We seek the strain along [1-100] under uniaxial stress at which WMoN2 (P-3m1) has a Fermi velocity of 7.424 ×10⁵ m/s, within 0.005 ×10⁵ m/s. The answer comes from PBEsol calculations in VASP. The available settings are -1.5, 0, +1.5 and +3 %. No others can be used.

The first run, at +3 %, gives 7.187 ×10⁵ m/s. The search started from an extreme setting. That run gave a value that was too low. All remaining settings therefore lie on one side. The next choice was 0 %, which gave 7.424 ×10⁵ m/s. The result lies within the tolerance. No further runs are needed.